### Band gap across crystals that contain silicon: a screening study

This search covers 13 crystals that contain silicon, and the aim is a band gap of 4.020 eV within 0.200 eV. Candidates are calculated one by one with HSE06@PBE in GPAW 26.7.0. Before these calculations, all structures were relaxed with r2SCAN. The table below lists the mean atomic mass, already known, for each candidate.

```
candidate,mean atomic mass (u)
SiGeSnO6 (P1),35
Si3Ge2O10 (Imm2),26
SiGeO4 (Imm2),27
Si5Ge3Sn2 (Cm),60
MgSi2SnO6 (C2/c),30
ZrSiGe2O8 (Cmmm),33
HfSi3S8 (C2/m),43
SiGe5N8 (Pm),36
SiC (zinc blende),20
SiGe5N8 (F-43m),36
SiGeSnSe6 (Cc),77
SiS2 (P6_222),31
SiGe3 (R3m),61
```

For crystals that contain silicon, earlier results point to a link: a higher mean atomic mass usually comes with a smaller band gap. The search uses this as a guide.

First in line is SiGe3, whose band gap is 0.925 eV.

Too low. Next comes ZrSiGe2O8, whose mean atomic mass is lower, at 33 u, and its result is 4.091 eV.

Here the search stops, since this crystal meets the target within the tolerance.